To locate the biaxial strain in the (001) plane at which In2AuSb2 (P-1) attains a volume per atom of 24.285 Å³ within 0.030 Å³, we performed PET-OMAD-S calculations in UPET 0.3.1 at several settings. Runs are available at -1.5, -0.75, 0, +0.75 and +1.5 % and at no other setting.

The search opens with a run at 0 %, which gives 24.610 Å³.

As the current result is too high and stretching a crystal usually gives it more volume, the search continues on the side this indicates, with -1.5 %. That run gives 24.272 Å³.

The result therefore agrees with the target of 24.285 Å³ within the tolerance, and no further runs are needed.

From interpolation between the runs, a value of exactly 24.285 Å³ corresponds to a setting of about -1.442 %.